**Tuning the mean nearest-neighbour distance of ZnHgSe2 (P3m1) by pressure**

This section determines, by PBEsol calculations in SIESTA 5.4.2, the pressure for which the mean nearest-neighbour distance of ZnHgSe2 (P3m1) is 2.456 Å, within 0.002 Å. Results may be obtained at 0, 1.5, 3 and 4.5 GPa, but not at intermediate or other settings.

A first calculation at 0 GPa gives a value of 2.506 Å. At this stage the result was too high. It is known that pressure usually brings the atoms closer together. Accordingly, the search moved to 3 GPa, where the calculated value was 2.473 Å.

The straight line through the two most recent points crosses the target at about 4.5 GPa. A run at 4.5 GPa, the nearest available setting, gives 2.457 Å. This result lies within the tolerance, and the search ended.